For ZnGeP2 (I-42d), the biaxial strain in the (001) plane is sought at which the mean nearest-neighbour distance equals 2.3347 Å to within 0.0005 Å. The mean nearest-neighbour distance is calculated with PET-OMat-S+D3(BJ) using UPET. Only the settings -1.5, -1, -0.5 and 0 % were available for the calculations.

The initial run at -1.5 % returned 2.3237 Å. Since the value so far is too low and stretching a crystal usually moves its atoms apart, the search continued with -1 %. This run gave 2.3272 Å. The last two results, joined by a straight line, indicate roughly +0.07 %. At 0 %, the closest setting, the result was 2.3344 Å. The target is thus met within the tolerance, and the search concludes.

The table below records each of these runs in the sequence in which it was performed.

```
strain (%)  mean nearest-neighbour distance (Å)
-1.5                                     2.3237
-1                                       2.3272
0                                        2.3344
```